Finding the share of Ge replaced by Sn that gives GeSb2Te4 (single layer) a target mean nearest-neighbour distance

For GeSb2Te4 (single layer) we ask which share of Ge replaced by Sn gives a mean nearest-neighbour distance of 3.09 Å within 0.01 Å. The answer comes from a series of PBE calculations carried out in VASP. We can only run the calculation at the following settings: 0, 33.3, 66.7 and 100 %.

We start at 66.7 % and obtain 3.04 Å. The result falls short of the target. To see which way to go, we make a second run at 100 %, giving 3.09 Å. This is close enough to 3.09 Å, so the search is complete after two runs.